Calculations with PBEsol in GPAW 26.7.0 were used to determine the biaxial strain in the (0001) plane for which Hf8C5 (R-3m) reaches a density of 12.322 g/cm³, within 0.040 g/cm³. The available runs are restricted to -2, -1, 0, +1 and +2 %, and intermediate settings were not computed.

A first calculation at 0 % yields 12.679 g/cm³. Given that stretching a crystal usually lowers its density, a value that is too high points toward +1 %, and the run there gave 12.502 g/cm³. A straight line through the last two runs reaches the target at about +2.0 %. The nearest available setting is +2 %, which gives 12.329 g/cm³. The target, 12.322 g/cm³, is thus reached within the tolerance after three runs, and the search ends.

The table below lists all runs described above, in the order in which they were made.

```
strain (%)	density (g/cm³)
0	12.679
1	12.502
2	12.329
```